## Screening films that contain arsenic for a chosen ionisation energy

Among 10 films that contain arsenic, I want the one whose ionisation energy comes to 5.094 eV within 0.040 eV. The ionisation energy is calculated with PBE in VASP, candidate by candidate.

Table of mean nearest-neighbour distance for the candidates, taken from earlier calculations:

\begin{tabular}{lrrr}
\hline
candidate & crystal structure & film & mean nearest-neighbour distance (Å) \\
\hline
ScAsO4(110) & I4\_1/amd & 4.8 Å & 1.791 \\
Cd2AsCl(11-20) & P3m1 & 9.0 Å & 2.592 \\
Al3AsP2(100) & Pmn2\_1 & 3.9 Å & 2.326 \\
Al3GaAs3P(010) & Cm & 8.0 Å & 2.411 \\
KMgAs(100) & P4/nmm & 11.4 Å & 2.916 \\
GaIn5As6(010) & Cm & 6.5 Å & 2.609 \\
Al2Ga2AsP3(010) & Cm & 7.8 Å & 2.357 \\
AlIn2As3(010) & Cc & 12.8 Å & 2.536 \\
In5AsP4(11-20) & R3m & 6.4 Å & 2.571 \\
Al3Ga2Sb4As(11-20) & R3m & 8.7 Å & 2.617 \\
\hline
\end{tabular}

I go by a trend from earlier results for films that contain arsenic: the ones with a larger mean nearest-neighbour distance mostly have a lower ionisation energy.

First candidate: Al3AsP2(100). Its ionisation energy comes out as 5.906 eV. Too high. I switch to a larger mean nearest-neighbour distance, choosing AlIn2As3(010) at 2.536 Å: 5.018 eV. The result is too low. Next is Al3GaAs3P(010), with a mean nearest-neighbour distance of 2.411 Å, which is smaller. It gives 5.353 eV. Stopping the search. The rule I followed, together with the results so far, points to a mean nearest-neighbour distance between 2.411 Å and 2.536 Å for the crystal I am after. I have no untried candidate in that window. Of everything I computed, AlIn2As3(010) came closest, at 5.018 eV.